## Crystals that contain palladium: screening for a given density

Goal: find which of 14 crystals that contain palladium comes to a density of 10.702 g/cm³, within 0.080 g/cm³. I ran MEAM in LAMMPS, one candidate after another.

The table below lists the mean atomic mass of each candidate, which was already known.

| candidate | structure | mean atomic mass (u) |
|---|---|---|
| Ni3Pd | Fm-3m | 70.62 |
| CoPd | Pmma | 82.68 |
| Cu5Pd | C2/m | 70.69 |
| Ni5Pd3 | Pm | 76.59 |
| Co3Pd2 | C2/m | 77.93 |
| Cu2Pd5 | C2/m | 94.17 |
| NiPd5 | P-3m1 | 98.47 |
| Fe3Pd | Fm-3m | 68.49 |
| Ni3Pd | Cmmm | 70.62 |
| Cu3Pd | Cu3Au type | 74.26 |
| Co7Pd3 | P3m1 | 73.18 |
| Co5Pd | P4/mmm | 66.85 |
| FePd | P3m1 | 81.13 |
| Ni2Pd | Immm | 74.60 |

The choice follows a trend seen earlier among crystals that contain palladium, where a higher mean atomic mass mostly goes with a higher density. For Fe3Pd, the first one I calculated, the density is 9.224 g/cm³. To bring the value up I chose Cu2Pd5, with a higher mean atomic mass (94.17 u). It gives 11.455 g/cm³. The linear estimate from the last two points gives a mean atomic mass of about 85.50 u. Of the remaining crystals, CoPd comes closest at 82.68 u, with 10.660 g/cm³. This crystal fits the target within the tolerance, and I stopped the search after three runs.